Reaching a target band gap in Ga2AsP (P-4m2) by varying the biaxial strain in the (001) plane

The question: at which biaxial strain in the (001) plane does the band gap of Ga2AsP (P-4m2) reach 0.660 eV, within 0.010 eV? Calculations with PBE+D3 in CP2K answer it. Only the settings -1.6, -0.8, 0, +0.8 and +1.6 % are open to us.

At +0.8 %, the first run yields 0.778 eV. The value lies above the target. One point does not fix the direction. So we try +1.6 % next, which gives 0.657 eV.

The target was 0.660 eV. This result lies within the tolerance, so we stop after two runs. To hit exactly 0.660 eV, interpolation suggests a setting of about +1.580 %.